# Adjusting the ionisation energy of Al2Ga2SbAs3 (R3m) by varying the thickness of a film with (11-20) faces

We look for the thickness of a film with (11-20) faces that brings the ionisation energy of Al2Ga2SbAs3 (R3m) to 4.910 eV within 0.020 eV, calculating with PBE in VASP. The possible settings for a run are limited to 4.1, 6.2, 8.3 and 10.4 Å, so the answer has to be found among these values.

A first calculation at 8.3 Å returns 4.995 eV. This is too high. One run does not show which way to move, so a second run is made at 4.1 Å. It gives 5.287 eV.

This went the wrong way. A run on the opposite side, at 10.4 Å, gives 4.906 eV. That is within the tolerance, and no further run is needed.